Biaxial strain in the (0001) plane needed for a chosen in-plane stress in Si3H (P-3m1)

Question: at which biaxial strain in the (0001) plane does the in-plane stress of Si3H (P-3m1) reach 1.674 GPa, within 0.400 GPa? We answer this with LDA calculations in CP2K. Runs can be done at -2, -1, +1 and +2 % and nowhere else. Any answer has to come from one of these settings.

Starting point: -2 %. This gives -4.235 GPa.

The search stands at a value that is too low. It is known that more stretching needs more tensile stress. Following that, the next setting is +1 %. It gives 1.949 GPa.

This value is close enough to the target of 1.674 GPa. The search took two runs.